It is to be determined at which biaxial strain in the (001) plane the strain normal to the plane of GaMo6As (Pm-3) reaches 0.663 %, within 0.100 %. This is answered by calculations with PBE in VASP. No setting other than -2, -1, +1 and +2 % can be used in a run.

A first calculation at +2 % yields -1.301 %. So far the result is too low. It is known that a crystal that is stretched in a plane usually gets thinner across it. The search is therefore moved to +1 %, and -0.671 % is obtained. A linear estimate places the target at about -1.1 %. Since -1 % is the nearest setting available, the next run is made there, with a result of 0.725 %. This is within the tolerance around the target of 0.663 %, and the search is ended after three runs.

All runs described above are listed in the table below in the order in which they were carried out.

```
strain (%)  normal strain (%)
2                      -1.301
1                      -0.671
-1                      0.725
```